**Tuning the volume per atom of CaMg2Sb2 (P-3m1) by pressure**

This section asks which pressure gives CaMg2Sb2 (P-3m1) a volume per atom of 26.5 Å³, within 0.1 Å³, and answers it with PBEsol calculations in GPAW 26.7.0. Calculations can be done at 0, 1, 2 and 3 GPa and at no other setting.

At 0 GPa, the first run gives 27.7 Å³. It is known that pressure lowers the volume per atom. With the current value too high, the search continues at 1 GPa, which yields 27.1 Å³. The last two runs, joined by a straight line, point to about 2.0 GPa. At 2 GPa, the nearest setting available, the result is 26.5 Å³. This is within the tolerance, and the search ends.